## Finding a crystal with a given ionisation energy among films that contain zinc

Aim: among 10 films that contain zinc, find one with an ionisation energy of 6.011 eV, within 0.080 eV. Candidates are calculated one by one with HSE06+D3(BJ) in VASP. All structures had been relaxed with PBEsol prior to the calculations.

Band gap of each candidate, from earlier calculations:

| candidate | crystal structure | film | band gap (eV) |
|---|---|---|---|
| ZnSe(10-10) | wurtzite | 10.3 Å | 2.8 |
| ZnCd4Se2S3(100) | Imm2 | 6.2 Å | 2.7 |
| MgZn3SeS3(010) | Cm | 9.7 Å | 3.7 |
| Zn2Si2BiSb2As(11-20) | – | 8 Å, Bi at the surface | 0.6 |
| Zn5Se2S3(110) | – | 10 Å, Se at the surface | 3.3 |
| Zn2Si2Sb2AsP(11-20) | – | 8 Å, P at the surface | 0.9 |
| KZnBi(100) | P4/nmm | 4.7 Å | 0.5 |
| CdZnS2(11-20) | P3m1 | 5.9 Å | 3.4 |
| Zn5S3O2(110) | – | 10 Å, O at the surface | 2.5 |
| ZnS(110) | zinc blende | 5.7 Å | 3.4 |

Among films that contain zinc, those with a larger band gap have mostly had a higher ionisation energy in earlier results. The choice follows this trend. First run on MgZn3SeS3(010): 6.775 eV. A smaller band gap should lower the result. Candidate ZnSe(10-10) (2.8 eV) gives 6.250 eV. A straight line through the last two results puts the target at a band gap of about 2.4 eV. Nearest among those left: Zn5S3O2(110) (2.5 eV), giving 6.180 eV. The result is too high. The next candidate is Zn2Si2Sb2AsP(11-20), with a smaller band gap of 0.9 eV. It gives 5.369 eV. No crystal found. The results and the search rule place the band gap of the wanted crystal between 0.9 eV and 2.5 eV. None of the remaining untried candidates lies in that interval. Nearest value: 6.180 eV, for Zn5S3O2(110).